**Crystals that contain phosphorus with a given maximum zone-centre phonon frequency without LO shift**

The search seeks, among 12 crystals that contain phosphorus, one with a maximum zone-centre phonon frequency without LO shift of 280 cm⁻¹ to within 20 cm⁻¹, calculating each candidate in turn with PBE in the unnamed plane-wave code. The table lists the bulk modulus of each candidate as obtained in earlier calculations.

| candidate | bulk modulus (GPa) |
|---|---|
| AlGa4P5 (I-4m2) | 78 |
| Ge3P4 (P6_3/m) | 49 |
| In6Sb3As2P (P31m) | 42 |
| InPO4 (Cmmm) | 194 |
| Al5As2P3 (R3m) | 76 |
| Ga5As2P3 (R3m) | 70 |
| Ca4NbPS8 (C2/m) | 54 |
| In4SbAs2P (Amm2) | 47 |
| AlP (wurtzite) | 83 |
| Sc5PN4 (R-3m) | 169 |
| Al6Sb3As2P (P31m) | 58 |
| AgPO3 (Fd-3m) | 198 |

For crystals that contain phosphorus, earlier results indicate that the maximum zone-centre phonon frequency without LO shift mostly rises with the bulk modulus: a higher bulk modulus usually means a higher maximum zone-centre phonon frequency without LO shift. This informs the selection.

Starting with Al5As2P3, the result is 446 cm⁻¹.

The value is too high. In6Sb3As2P is calculated next, because its bulk modulus of 42 GPa is lower. The result is 282 cm⁻¹.

This crystal meets the criterion, and the search concludes after two runs.